Sought: the biaxial strain in the (100) plane that gives Cd3Pt3SnSb (Pm) a density of 11.12 g/cm³, within 0.02 g/cm³. All runs were made with PBE in VASP. No settings other than -2, -1, 0, +1 and +2 % were considered in the calculations.

The value obtained in the first run, at 0 %, is 11.30 g/cm³. The next run used +2 %, which gave 11.12 g/cm³. This setting was chosen on the side indicated by physics, since stretching a crystal usually lowers its density and the preceding value was too high. The deviation from the target is within the tolerance. The search was therefore closed.